The task is to find, among 12 crystals that contain lead, a crystal whose maximum zone-centre phonon frequency without LO shift is 453.69 cm⁻¹, allowing a deviation of 10.00 cm⁻¹. We calculate the candidates one after another with rev-vdW-DF2 in CP2K 2026.2.

Before we begin, it is helpful to see the volume per atom of each candidate. The values in the table come from earlier calculations.

| candidate | volume per atom (Å³) |
|---|---|
| GePb4C3 (Amm2) | 23.26 |
| GePb (wurtzite) | 33.38 |
| PbSe (rock salt) | 30.37 |
| PbC3 (P-4m2) | 12.19 |
| Pb2SeS (R-3m) | 29.10 |
| AlPbTe3 (P-31m) | 32.76 |
| ZnPb3Se3S (R3m) | 32.61 |
| LaPb3 (Cu3Au type) | 31.34 |
| Ag2PbBiI (P3m1) | 32.35 |
| Y3PbC (Pm-3m) | 23.55 |
| BaPbAsI (Pmm2) | 51.13 |
| Ag2PbPI (P3m1) | 27.44 |

It helps to know a trend seen in earlier results for crystals that contain lead: a larger volume per atom usually comes with a lower maximum zone-centre phonon frequency without LO shift. We rely on this trend when picking candidates.

We begin with LaPb3. Its maximum zone-centre phonon frequency without LO shift comes out as 110.21 cm⁻¹.

Because this is too low, the next run is for PbC3, a crystal with a smaller volume per atom (12.19 Å³). It yields 852.92 cm⁻¹.

From a straight line through the last two results we estimate a volume per atom of about 22.48 Å³. The best match among the remaining crystals is GePb4C3 (23.26 Å³), for which we find 455.83 cm⁻¹.

This is the crystal we were looking for, and the search ends here after three runs.